Goal: find the share of Ta replaced by Nb that brings the lattice parameter a of TaC (rock salt) to 4.4679 Å, give or take 0.0010 Å. Method: r2SCAN, code: the unnamed code. Runs are possible only at 0, 25, 50, 75 and 100 %.

The first run, at 100 %, gives 4.4823 Å. The first run sat at one end of the available range and came out too high, so only settings on one side remain. The next run uses 75 % and gives 4.4772 Å.

From the last two runs, a straight line predicts the target at roughly 29 %. The nearest setting on offer is 25 %. It yields 4.4676 Å. This is close enough to the target of 4.4679 Å, and the search stops after three runs.